The task is to find, among 11 crystals of two elements, one whose minimum direct gap is 2.93 eV, within 0.20 eV. Candidates are calculated one after another with r2SCAN+D4 in VASP 6.6.1. These calculations start from structures that had already been relaxed with PBEsol.

Below, each candidate appears with its mean atomic mass, which is already known.

| candidate | structure | mean atomic mass (u) |
|---|---|---|
| BaO | NiAs type | 77 |
| Al2S3 | R-3c | 30 |
| SiO2 | P4_32_12 | 20 |
| MgS | P6_3mc | 28 |
| SiO2 | fluorite | 20 |
| CdTe | wurtzite | 120 |
| Bi3Sb5 | R3m | 154 |
| SiO2 | P4_12_12 | 20 |
| SiO2 | P6_222 | 20 |
| Al2O3 | C2/m | 20 |
| Al2O3 | R-3c | 20 |

The choice is guided by earlier results for crystals of two elements, where a higher mean atomic mass mostly went along with a smaller minimum direct gap.

We start with Al2S3. Its minimum direct gap comes out as 3.21 eV.

That result is too high, so a crystal with a higher mean atomic mass comes next: BaO, whose mean atomic mass is 77 u. It gives 2.91 eV.

This is the crystal we were looking for, so the search ends here.